Which of 13 crystals that contain strontium reaches a maximum zone-centre phonon frequency without LO shift of 831.5 cm⁻¹, within 20.0 cm⁻¹? To answer this, I computed the maximum zone-centre phonon frequency without LO shift of one candidate at a time with MACE-MPA-0+D3(BJ) in MACE 0.3.16.

From earlier calculations, I compiled the bulk modulus of all candidates, as listed below.

| candidate | bulk modulus (GPa) |
|---|---|
| SrTi2SnO6 (Fm-3m) | 192.9 |
| BaSrSO (P4/mmm) | 54.6 |
| BaSr2Ti3O9 (P-3m1) | 180.4 |
| Ba2SrTi3O9 (P-3m1) | 180.5 |
| SrCaZr2O6 (Cmmm) | 154.3 |
| Sr2LuFeO6 (Fm-3m) | 127.8 |
| SrZn2O3 (Immm) | 127.0 |
| BaSrP4O12 (P2/m) | 140.7 |
| Sr2ZrSnO6 (Amm2) | 143.2 |
| SrZrAl2O6 (P4/mmm) | 194.6 |
| Sr3ZnO4 (Pm-3m) | 99.3 |
| SrSn2PbO6 (Pmm2) | 128.4 |
| Sr2ZrTiO6 (Amm2) | 134.4 |

Among crystals that contain strontium, a higher bulk modulus has in earlier calculations mostly gone together with a higher maximum zone-centre phonon frequency without LO shift, and I relied on this to choose the next candidate. The search opened with Sr2LuFeO6, which yielded 648.6 cm⁻¹. The value falls short of the target. I therefore chose a candidate with a higher bulk modulus, namely SrCaZr2O6 (154.3 GPa), and obtained 749.2 cm⁻¹. A linear estimate from the last two results places the target near a bulk modulus of 176.0 GPa. The nearest remaining candidate is BaSr2Ti3O9, with 180.4 GPa, which gave 795.6 cm⁻¹. That is too low. Moving to a higher bulk modulus, I calculated SrTi2SnO6, whose bulk modulus is 192.9 GPa, and found 822.2 cm⁻¹. This agrees with 831.5 cm⁻¹ within the tolerance, so no further candidates needed to be examined.